From 11 crystals that contain tantalum, a crystal with a shear modulus of 44.40 GPa, within 3.00 GPa, is to be found. Candidates are calculated singly with PET-OMat-S in UPET. Earlier calculations give the following values of formation energy for the candidates.

| candidate | structure | formation energy (eV/atom) |
|---|---|---|
| TaInPt | half-Heusler | -0.3797 |
| Ta2NbMoP4 | Pm | -0.7535 |
| Ta6AlGa | Pm-3 | -0.1192 |
| MgTaPt2 | P4/mmm | -0.7447 |
| TaNbMoSi6 | P222_1 | -0.4839 |
| Ta5NbC2N4 | Imm2 | -0.8960 |
| Ta3Mn3Al2 | R3m | -0.1356 |
| TaMo2Si6 | C222 | -0.4480 |
| Ti3TaAl8 | Imm2 | -0.3925 |
| Ta3Ni4 | R-3 | -0.2072 |
| Zr2TaGe6 | C222 | -0.4430 |

In choosing among the candidates, use is made of the observation that, for crystals that contain tantalum, a higher formation energy mostly goes with a lower shear modulus. First, TaNbMoSi6 is calculated. Its shear modulus is 134.02 GPa. This is too high, so a crystal with a higher formation energy is taken next: Ta6AlGa, with -0.1192 eV/atom. It gives 43.89 GPa. This matches 44.40 GPa within the tolerance, so the search is concluded with this crystal.